For Cd2Pb3Se5 (C2/m) I wanted the biaxial strain in the (001) plane at which the in-plane stress reaches 1.7 GPa, within 0.2 GPa. I searched for it with MACE-MPA-0 calculations in MACE. The available settings are -2, -1, +1 and +2 %. No runs are possible between or beyond these values.

At +1 %, the first run gave 0.8 GPa. The value so far is too low. Since more stretching needs more tensile stress, I moved to +2 %, which gave 1.6 GPa. So +2 % is the setting I was looking for: it gives 1.6 GPa. The search ended after two runs.